## Search among crystals that contain tin for a specified value of the maximum zone-centre phonon frequency without LO shift

The task is to identify which of 16 crystals that contain tin has a maximum zone-centre phonon frequency without LO shift of 267 cm⁻¹ within 30 cm⁻¹. Candidates are calculated one after another with AM05, using VASP 6.6.1. Values of mean nearest-neighbour distance from earlier calculations are given below for all candidates.

| candidate | mean nearest-neighbour distance (Å) |
|---|---|
| SnO2 (rutile) | 2.07 |
| SnSe2 (I-42d) | 2.55 |
| RhSn (NiAs type) | 2.66 |
| TiSn (NiAs type) | 2.78 |
| ThPdSn (half-Heusler) | 2.91 |
| SnS (rock salt) | 2.87 |
| Si7Sn (P-43m) | 2.40 |
| La3SnO (Pm-3m) | 2.70 |
| HfSnC2 (P-4m2) | 2.17 |
| SnSe (rock salt) | 2.98 |
| SnPb3Te4 (C2/m) | 3.19 |
| Ca2TiSnO6 (P4/mmm) | 2.10 |
| GeSn (zinc blende) | 2.66 |
| Si7Sn (Pm) | 2.38 |
| TiGe2SnO6 (P4/mmm) | 2.09 |
| ThPtSn (half-Heusler) | 2.91 |

The choice of the next candidate was guided by earlier results for crystals that contain tin, according to which the maximum zone-centre phonon frequency without LO shift mostly falls as the mean nearest-neighbour distance rises. The search is started with TiGe2SnO6, which gives 807 cm⁻¹. This result is too high, so a crystal with a larger mean nearest-neighbour distance is taken next: TiSn, with a mean nearest-neighbour distance of 2.78 Å. It gives 278 cm⁻¹. This crystal is thus the one sought, and no further candidates were calculated. In total, two runs were made.